This section searches 9 crystals of space group Cmmm for a maximum zone-centre phonon frequency without LO shift of 693 cm⁻¹ within 20 cm⁻¹. Each candidate is calculated in turn with PBE in VASP 6.6.1.

Previous calculations already determine the volume per atom for every candidate, which the table summarises.

| candidate | volume per atom (Å³) |
|---|---|
| PtIrO4 | 11.145 |
| TaGa | 16.760 |
| TaIrO4 | 11.584 |
| HfSiO4 | 10.354 |
| SiGeO4 | 8.867 |
| TiSiO4 | 9.361 |
| Na6BrCl5 | 23.721 |
| ZrSiO4 | 10.546 |
| V2O5 | 11.654 |

Earlier results establish a rule that holds for crystals of space group Cmmm: as the volume per atom rises, the maximum zone-centre phonon frequency without LO shift mostly falls. This rule steers the search.

The first candidate is ZrSiO4, and its maximum zone-centre phonon frequency without LO shift comes out as 813 cm⁻¹. Since the result is too high, the next candidate has a larger volume per atom. We choose V2O5 (11.654 Å³) and obtain 699 cm⁻¹. The result matches the target within the tolerance, which identifies this crystal as the one sought.